**Cs2SnI5Br (I4mm): the biaxial strain in the (001) plane for a given volume per atom**

Wanted is the biaxial strain in the (001) plane at which the volume per atom of Cs2SnI5Br (I4mm) comes to 44.1 Å³, give or take 0.1 Å³. The answer comes from calculations with PET-MAD-S 1.6 in UPET. The available settings are limited to -1.2, 0, +1.2 and +2.4 %.

A first calculation at 0 % yields 43.7 Å³. So far the value is too low. It is known that stretching a crystal usually gives it more volume. This points to +2.4 % as the next setting. The result is 44.6 Å³. Joined by a straight line, the last two runs reach the target at about +1.1 %. So the next run is at +1.2 %, the nearest setting available. It gives 44.1 Å³. This is within the tolerance. The search ends.